Question: which of 9 crystals of space group P4_2/mmc that contain oxygen reaches a density of 1.876 g/cm³, to within 0.200 g/cm³? Candidates are run one after another with PBE in the unnamed plane-wave code. The candidates and their known values of mean atomic mass are listed below.

```
candidate,mean atomic mass (u)
FeO,36
NaO,19
BaSrTiRuO6,47
CuO,40
NiO,37
CdO,64
LiO,11
AgO,62
LaNbAlPbO6,56
```

Among crystals of space group P4_2/mmc that contain oxygen, a higher mean atomic mass has mostly gone with a higher density in earlier results, and the search uses that as a guide.

The search begins with LaNbAlPbO6, at 7.523 g/cm³. That is too high, so next comes a crystal with a lower mean atomic mass: LiO, at 11 u. It gives 1.780 g/cm³. This is the crystal the search was after, found after two runs.